The aim of this series of runs is to find the pressure at which the volume per atom of RbLuAsI (R3m) reaches 32.2 Å³, within 0.2 Å³. Each run is a PBE+D3(BJ) calculation in SIESTA. Runs can be carried out at 0, 1, 2 and 4 GPa and at no other settings.

The initial run is made at 0 GPa and gives 33.2 Å³.

The value so far was too high, and since pressure lowers the volume per atom, the search moved to 1 GPa, which gave 32.3 Å³. This meets the target of 32.2 Å³ within the tolerance, and the search stopped after two runs in total.